For WSi2 (I4/mmm), the question was at which isotropic strain its pressure would equal -8.9 GPa, to within 1.0 GPa. Runs with PBE in the unnamed plane-wave code were made to answer it. Runs could be performed only at -2.5, -2, -1.5, -1, -0.5, +0.5, +1, +1.5, +2, +2.5 and +3 %.

Starting at +2 %, the first result was -11.3 GPa. Because compressing the lattice raises the pressure, and the value obtained so far was too low, the appropriate next setting was +1.5 %. It gave -8.8 GPa.

This was within the tolerance, and the search ended there. Interpolation between the runs put the setting for exactly -8.9 GPa at about +1.520 %.